Search over pressure for a set maximum zone-centre phonon frequency without LO shift in Al2O3 (R-3c)

This brief seeks the pressure that brings the maximum zone-centre phonon frequency without LO shift of Al2O3 (R-3c) to 756.4 cm⁻¹ within 1.0 cm⁻¹, using PBEsol in VASP 6.6.1. Calculations are restricted to 0, 1.5, 3, 4.5 and 6 GPa, with no values in between.

First run: 734.1 cm⁻¹ at 0 GPa. The search began at one end of the range, where the value came out too low. Moving to the only side left, 3 GPa gives 748.7 cm⁻¹.

A linear estimate from the last two runs puts the target near 4.6 GPa. The closest setting available, 4.5 GPa, gives 756.1 cm⁻¹. That is close enough to 756.4 cm⁻¹, and the search finishes here.